The question taken up next concerns Si2GeO6 (C2): which biaxial strain in the (001) plane gives it a density of 3.285 g/cm³, to within 0.008 g/cm³? It is settled by calculations with PBEsol in GPAW. Calculations are available at -3, -2, -1 and 0 % and at no other settings.

A first calculation is made at -3 % and returns 3.335 g/cm³. It is known that stretching a crystal usually lowers its density. Given a value that is too high, the search turns to -1 %, where the result is 3.226 g/cm³.

A straight line through the last two runs reaches the target at about -2.1 %. The nearest available setting is -2 %, which gives 3.280 g/cm³. This lies within the tolerance of the target, and the search ends after three runs.